# Selecting a crystal from films that contain magnesium by its surface energy

This section asks which of 11 films that contain magnesium reaches a surface energy of 0.841 J/m², to within 0.050 J/m². Candidates are calculated one by one with SevenNet-0 in SevenNet. Earlier calculations give the mean nearest-neighbour distance of every candidate. These values are collected in the table below.

| candidate | crystal structure | film | mean nearest-neighbour distance (Å) |
|---|---|---|---|
| MgSc(110) | CsCl type | 10.1 Å | 3.067 |
| MgSiO3(110) | Cmcm | 7.7 Å | 1.776 |
| MgO(10-10) | wurtzite | 14.3 Å | 1.954 |
| MgSiN2(11-20) | R3m | 7.7 Å | 1.780 |
| Mg4ZnO5(010) | Immm | 6.3 Å | 2.117 |
| MgCuO2(100) | Pmn2_1 | 9.9 Å | 1.921 |
| MgB2(11-20) | P6/mmm | 6.1 Å | 1.904 |
| MgCd2S3(11-20) | P3m1 | 4.1 Å | 2.436 |
| MgAl(10-10) | R-3m | 7.0 Å | 2.849 |
| MgCd3Te2Se2(11-20) | P3m1 | 11.3 Å | 2.689 |
| MgTe(10-10) | wurtzite | 11.9 Å | 2.764 |

Among films that contain magnesium, a larger mean nearest-neighbour distance mostly goes with a lower surface energy, as earlier results show. The search uses this to choose the next candidate.

The first candidate, MgCd2S3(11-20), gives 0.352 J/m².

Being below the target, this calls for a candidate with a smaller mean nearest-neighbour distance. MgO(10-10), at 1.954 Å, gives 1.272 J/m².

Line through the last two results: mean nearest-neighbour distance ≈ 2.180 Å. Nearest candidate left is Mg4ZnO5(010) at 2.117 Å. It gives 0.846 J/m².

The result meets the target of 0.841 J/m² within the tolerance. This crystal is the one sought, and the search ends after three runs.